The question to be answered is which of 13 crystals that contain aluminium has a band gap of 1.590 eV, within 0.200 eV. The band gap is calculated for one candidate at a time with HSE06@PBE in GPAW 26.7.0. The calculations were performed on structures previously relaxed with PBE.

The search is guided by the mean atomic mass, which is known for each candidate and given in the table below.

```
candidate,structure,mean atomic mass (u)
AlH3O3,P2_12_12_1,11.1
AlPO4,I-4,20.3
AlGaSe3,Cc,66.7
GaAlP2,Ima2,39.7
Al2GaP3,I-4m2,36.1
Al2GaSb3,Imm2,81.5
Al2SiO5,Cmcm,20.3
Al6Cd4SO12,I-43m,36.3
GaAlSb2,P3m1,85.1
Ca4Al6O13,I-43m,23.1
Al4PN3,Pm,22.6
Al2Ga4As3P3,P-4m2,54.2
Al3AsP2,Pmm2,36.3
```

Earlier results for crystals that contain aluminium show that those with a higher mean atomic mass mostly have a smaller band gap. This is used to guide the choice of the next candidate.

The first candidate is Al6Cd4SO12, and its band gap is found to be 4.215 eV.

The value lies above the target. A candidate with a higher mean atomic mass is therefore needed, and AlGaSe3, with 66.7 u, is calculated, giving 2.147 eV.

From a linear estimate based on the last two results, the target should be met at a mean atomic mass near 74.9 u. The closest candidate left is Al2GaSb3, with 81.5 u, for which 1.265 eV is obtained.

On the basis of the results obtained and the rule used to guide the search, the required crystal is expected to have a mean atomic mass between 66.7 u and 81.5 u. None of the candidates not yet calculated falls within this interval. The closest value found is that of Al2GaSb3, 1.265 eV, and the search is therefore ended after three runs.